**A target mean nearest-neighbour distance among crystals of three elements**

Among 12 crystals of three elements, the aim is to find one whose mean nearest-neighbour distance equals 2.2922 Å to within 0.0200 Å. Candidates are calculated one after another with rev-vdW-DF2 in Quantum ESPRESSO. The mean atomic mass of each candidate is already known and is listed below.

| candidate | structure | mean atomic mass (u) |
|---|---|---|
| Ca3SnI8 | P3m1 | 104.5 |
| W2Se3S | Pm | 106.1 |
| SiTeI2 | C2/m | 102.4 |
| ReSeS | P6_3mc | 99.1 |
| WMoTe4 | P-6m2 | 131.7 |
| ZnSnTe2 | P-6m2 | 109.8 |
| CdSiCl6 | R3 | 44.1 |
| PdTeSe | P3m1 | 104.3 |
| MoBiI | P-6m2 | 143.9 |
| CuAgCl2 | P4/mmm | 60.6 |
| YCI | C2/m | 75.9 |
| CdGeTe2 | I4/mcm | 110.1 |

The choice of candidates is guided by earlier results for crystals of three elements, in which a higher mean atomic mass mostly coincides with a larger mean nearest-neighbour distance.

First, CdGeTe2 is calculated, giving a mean nearest-neighbour distance of 2.9159 Å. Because the result is too high, CdSiCl6 is calculated next. Its mean atomic mass of 44.1 u is lower, and it yields 2.2922 Å. This is the crystal that was looked for, and the search ends.